Band gap of MgPbSeS (R3m) as a function of pressure

For MgPbSeS (R3m), which pressure gives a band gap of 1.87 eV? Within 0.01 eV is close enough. Calculations with RPBE in SIESTA 5.4.2 will tell. Runs are only possible at 0, 2, 4 and 6 GPa.

The first run is at 6 GPa. It gives 1.80 eV. Starting at an extreme setting gave a value that was too low. Only one direction is now open. The next run uses 4 GPa and returns 1.87 eV. That is close enough to 1.87 eV. The search stops after two runs.